A value of the pressure is looked for at which the density of NaLiICl (R3m) lies within 0.010 g/cm³ of 3.132 g/cm³. The calculations are done in Quantum ESPRESSO with PBE. The choice of settings is limited, since a run can be set up only at 0, 0.5, 1 and 2 GPa.

The search is started at 1 GPa, where 3.271 g/cm³ is obtained. A value that is too high has been obtained. As pressure raises the density, the next run is made at 0 GPa. This run yields 3.130 g/cm³. The required accuracy has been reached, and the search is finished with two runs. By interpolation between the runs, a value of exactly 3.132 g/cm³ is expected at about 0.014 GPa.